The aim of this search is to find the share of Te replaced by Se at which the lattice parameter b of WTe2 (single layer) reaches 5.9615 Å, within 0.0200 Å. Each run is a PET-MAD-S 1.6+D3(BJ) calculation in UPET. Runs are available only at the following settings: 0, 37.5, 50, 87.5 and 100 %.

The starting point is 37.5 %, and the result there is 6.2154 Å. This is above the target, and a single run does not show which way to move, so a second run is made at 0 %. It gives 6.3336 Å. The change went the wrong way. Moving to the other side, to 87.5 %, gives 6.0266 Å. The direction was right, and the next run goes further along it, to 100 %. The result there is 5.9608 Å. With this result inside the tolerance, the workflow stops, having used four runs in total.